To find which of 9 films that contain indium reached a surface energy of 0.29 J/m², within 0.03 J/m², candidates were calculated singly with MACE-MPA-0+D3(BJ) in MACE.

Below are the candidates together with their mean nearest-neighbour distance, as found in earlier calculations.

\begin{tabular}{lrrr}
\hline
candidate & crystal structure & film & mean nearest-neighbour distance (Å) \\
\hline
In2SeS(100) & Pmn2\_1 & 4.0 Å & 2.614 \\
In2Si2O7(110) & C2/m & 5.2 Å & 1.730 \\
Y2Sc2InN5(110) & I4mm & 9.4 Å & 2.220 \\
InCuSeS(010) & Cc & 8.1 Å & 2.354 \\
Al3InSb3As(11-20) & R3m & 4.3 Å & 2.646 \\
LiInSe2(010) & Pna2\_1 & 8.6 Å & 2.516 \\
AlInCu2O4(010) & C2/m & 7.6 Å & 1.883 \\
InCuO2(10-10) & R-3m & 4.8 Å & 1.905 \\
Ga2InAs2P(100) & Imm2 & 8.1 Å & 2.435 \\
\hline
\end{tabular}

Earlier results for films that contain indium showed that those with a larger mean nearest-neighbour distance mostly had a lower surface energy, and this guided the choice.

1. The first candidate was AlInCu2O4(010), with a surface energy of 1.11 J/m².
2. With the result too high, the next pick was In2SeS(100), whose mean nearest-neighbour distance was larger at 2.614 Å. It gave 0.28 J/m².

This was the crystal in question, since its value lay within the tolerance of the target.